We require the pressure that brings the volume per atom of HfSb2H2O6 (P-3m1) to 12.01 Å³ (tolerance 0.20 Å³). Runs were made with VASP at the PBE+D3(BJ) level. Only the settings 0, 1.5, 3 and 6 GPa are available for calculation.

We began at 0 GPa, which gives 15.33 Å³. It is known that pressure lowers the volume per atom. As the present value is too high, the next run uses 1.5 GPa, which returns 14.07 Å³. A straight line through the last two runs reaches the target at about 4.0 GPa. The nearest available setting is 3 GPa, which gives 13.26 Å³. The last two runs, joined by a straight line, point to about 5.3 GPa. The run at 6 GPa, the nearest available, gives 11.89 Å³. That lies within tolerance, and no further runs are needed.